Which of the crystals of space group P2/m that contain iodine has the wanted band gap

The task is to find, among 11 crystals of space group P2/m that contain iodine, one with a band gap of 2.59 eV, within 0.09 eV. Candidates are calculated one by one with PBEsol in VASP. We start from earlier calculations of the formation energy. The table gives it for every candidate.

```
candidate	formation energy (eV/atom)
MgInTe2I	-0.439
MgGaTe2I	-0.374
K8SnPbI12	-1.369
MgScSe2I	-1.129
NaMgHI2	-0.890
MnGaSe2I	-0.216
MgGaSe2I	-0.590
LiVI2F	-1.301
MgInS2I	-0.713
MgInSe2I	-0.645
MgScTe2I	-0.864
```

Earlier results for crystals of space group P2/m that contain iodine show that a higher formation energy mostly goes with a smaller band gap. This guides the choice among these candidates.

MgGaTe2I is calculated first and gives 0.00 eV.

Too low. Next comes K8SnPbI12, whose formation energy is lower at -1.369 eV/atom. Its result is 2.53 eV.

This crystal is the one we were looking for. The search ends after two runs.